**SiGe3 (P6_3mc): thickness of a hydrogen-capped film with (10-10) faces required for a given band gap**

Question: at which thickness of a hydrogen-capped film with (10-10) faces does the band gap of SiGe3 (P6_3mc) reach 0.538 eV, within 0.060 eV? Answered by calculations with PBEsol in GPAW. The admissible settings are 3.4, 6.9, 10.3 and 13.7 Å, and no others.

Run 1 (10.3 Å): 0.721 eV. Above the target, with no direction known from a single run. Run 2, at 13.7 Å: 0.576 eV. This is within the tolerance, and the search ends.